The question is which of 8 crystals that contain gallium has a mean nearest-neighbour distance of 2.402 Å, within 0.020 Å. The mean nearest-neighbour distance is calculated for one candidate at a time with PET-OMAD-S in UPET.

For each candidate, the known mean atomic mass is given in the following table.

```
candidate     structure  mean atomic mass (u)
ScGa2InO6            R3                    40
AlGa2In2N5       C222_1                    47
AlGaInAs3            P1                    73
Al4GaIn5Sb10         Pm                    98
Ga4AsN3           P-43m                    49
AlGaIn2Se6           R3                    80
Ga2CS              P3m1                    46
Al2GaAs2P          P3m1                    51
```

Earlier results show that, for crystals that contain gallium, those with a higher mean atomic mass mostly have a larger mean nearest-neighbour distance. The choice of candidates follows this.

For the first calculation I took Ga4AsN3. The result is 2.054 Å. Since the result is too low, I moved to a crystal with a higher mean atomic mass, namely AlGaIn2Se6 (80 u), which gives 2.585 Å. The linear estimate from the last two results is a mean atomic mass of roughly 69 u. AlGaInAs3, with 73 u, is the closest of those left, and its result is 2.482 Å. Since the result is too high, I moved to a crystal with a lower mean atomic mass, namely Al2GaAs2P (51 u), which gives 2.410 Å. This crystal matches the target within tolerance, which ends the search.